Problem: among 15 crystals that contain oxygen, find one with a Young's modulus within 6.00 GPa of 206.00 GPa. Method: SevenNet-l3i5, in SevenNet, calculating one candidate after another.

The table below lists the formation energy for each candidate, taken from earlier calculations.

```
candidate     structure  formation energy (eV/atom)
Li4SnS3O         Cmc2_1                       -1.21
Ga2Cd4O7       P6_3/mmc                       -1.22
La3LuZr4O14        R-3m                       -3.45
SiCO4             F-43m                       -1.70
MgZnCdO3          P-3m1                       -1.64
YGaO3            P6_3cm                       -2.71
Na4IrRuO6            C2                       -1.26
MgSc2ZnAl2O8       Imm2                       -2.90
Y3GaO6               R3                       -3.03
Ag8OF3            P-3m1                       -0.55
Mg2Zn2CdO5          R3m                       -1.79
BaTiSnPbO6         Aem2                       -2.22
Mg4Ta2O9           P321                       -2.71
CuAsO              Pnma                       -0.34
MgZnSnO4           Imma                       -1.83
```

For crystals that contain oxygen, earlier results suggest that the Young's modulus tends to be lower when the formation energy is higher. We let this guide the search.

For the first candidate, Mg4Ta2O9, we obtain a Young's modulus of 115.60 GPa.

Since the value is too low, we look for a lower formation energy. La3LuZr4O14, at -3.45 eV/atom, gives 204.37 GPa.

That matches the target of 206.00 GPa, and the search is complete.